Calculations with PBEsol in VASP 6.6.1 determine at which biaxial strain in the (001) plane the density of Mg2GeO4 (spinel) reaches 4.305 g/cm³, to within 0.007 g/cm³. The accessible settings are limited to 0, +0.75, +1.5 and +2.25 %.

Starting at +2.25 %, the value is 4.254 g/cm³.

The current value is too low, and stretching a crystal usually lowers its density. This points to +0.75 % as the next setting. It gives 4.328 g/cm³.

A straight line through the two latest results meets the target near +1.22 %, so the next run uses +1.5 % and gives 4.291 g/cm³.

The search ends without a match. The neighbouring settings +0.75 % and +1.5 % give results on either side of 4.305 g/cm³, both outside the tolerance. +1.5 % comes closest, with 4.291 g/cm³. Linear interpolation puts the target at about +1.22 %.